**The elastic constant C11 of crystals that contain tantalum: finding a match to a target**

One at a time, 11 crystals that contain tantalum are calculated with PET-OMAD-S in UPET until one has an elastic constant C11 of 226.6 GPa, within 10.0 GPa.

Earlier calculations supply the following values of formation energy:

| candidate | structure | formation energy (eV/atom) |
|---|---|---|
| Cs2TaBiS6 | Fm-3m | -0.668 |
| Ta2NbCN2 | P3m1 | -1.033 |
| Ta3VN4 | P-6m2 | -1.335 |
| TaWGe2 | R-3m | 0.416 |
| TiTaV2Ge2 | P4mm | -0.544 |
| Ta3Pt | Pm-3n | -0.435 |
| TaAl2Ru | I4/mmm | -0.225 |
| Ta3SiC2 | P6_3/mmc | -0.631 |
| HfTaC2 | P-6m2 | -0.729 |
| HfTaC2 | R3m | -0.194 |
| HfTaWC3 | I4mm | -0.515 |

Among crystals that contain tantalum, a higher formation energy mostly goes with lower values of elastic constant C11, according to earlier results. The search uses this.

1. For Ta3Pt, the first candidate, the elastic constant C11 is 421.0 GPa.
2. The value is too high, so TaWGe2 is tried next for its higher formation energy of 0.416 eV/atom. It gives 220.8 GPa.

This crystal is the one looked for, found after two runs.